Screening of crystals that contain tantalum for a chosen density of states near the Fermi level

The question here is which of 10 crystals that contain tantalum has a density of states near the Fermi level of 0.56 states/eV per atom, within 0.02 states/eV per atom. I calculated the density of states near the Fermi level for one candidate at a time with LDA in GPAW. All structures had first been relaxed using r2SCAN. The mean atomic mass of each candidate is already known and is listed below.

\begin{tabular}{lr}
\hline
candidate & mean atomic mass (u) \\
\hline
TiTa2MoSi4 (Pmm2) & 77.3 \\
Ta2NbW3 (Cmmm) & 167.7 \\
Y2TaP3O (Immm) & 66.8 \\
ZrTa2C3 (P-3m1) & 81.5 \\
TaVGe (I4/mmm) & 101.5 \\
Ta2NbSi6 (C222) & 69.3 \\
Ta2S5 (Cmmm) & 74.6 \\
TaMo3CN (Cm) & 82.5 \\
HfTaC2 (R-3m) & 95.9 \\
TaVN2 (Amm2) & 65.0 \\
\hline
\end{tabular}

The choice was guided by earlier results for crystals that contain tantalum, in which a higher mean atomic mass mostly came with a higher density of states near the Fermi level.

I began with Y2TaP3O, which gave 0.14 states/eV per atom.

With the result too low, a higher mean atomic mass was called for, and TaVGe (101.5 u) came next, giving 0.89 states/eV per atom.

From the last two results, a linear estimate pointed to a mean atomic mass of about 86.2 u. Among the remaining candidates, TaMo3CN was closest, with 82.5 u, and its result was 0.57 states/eV per atom.

That places the crystal within the tolerance, and the search among the candidates ended there.